TiAl (P4/mmm): adjusting the biaxial strain in the (001) plane to match a given c-axis Drude plasma energy

We want the biaxial strain in the (001) plane that brings the c-axis Drude plasma energy of TiAl (P4/mmm) to 4.48 eV, with a tolerance of 0.02 eV. To find it, we run calculations with PBEsol in the unnamed plane-wave code at several settings. Only the settings -1.5, 0, +1.5 and +3 % are open to us, so we work with these.

As a starting point we take 0 %, which gives 4.56 eV.

Too high so far. To see which way the value moves, we make a second run at +1.5 %, which gives 4.48 eV. This meets the target of 4.48 eV within the tolerance, which took two runs in all.